The aim is to find, among 11 crystals with the rock-salt structure, a crystal whose effective electron mass is 0.261 mₑ within 0.020 mₑ. We calculate one candidate after another, using GLLB-SC in GPAW 26.7.0. The crystal structures had been relaxed with PBE before these calculations. The following table summarises what earlier calculations tell us about the band gap of each candidate.

```
candidate  band gap (eV)
SrO                6.998
AgI                1.288
AgCl               2.423
RbF               11.257
AgBr               1.867
MgS                5.369
CaO                7.331
MgSe               3.927
MgTe               1.803
PbSe               1.102
MgO                7.920
```

For crystals with the rock-salt structure, earlier results suggest that the effective electron mass is mostly larger where the band gap is larger. We let this guide the search. For the first candidate, MgSe, the calculation gives 0.329 mₑ. Too high, so we move to a smaller band gap and try AgCl (2.423 eV). Its result is 0.290 mₑ. The straight line through the last two results meets the target at a band gap of about 1.305 eV, so AgI, with 1.288 eV, comes next. It gives 0.265 mₑ. So this is the crystal in question, and no further candidates need to be checked.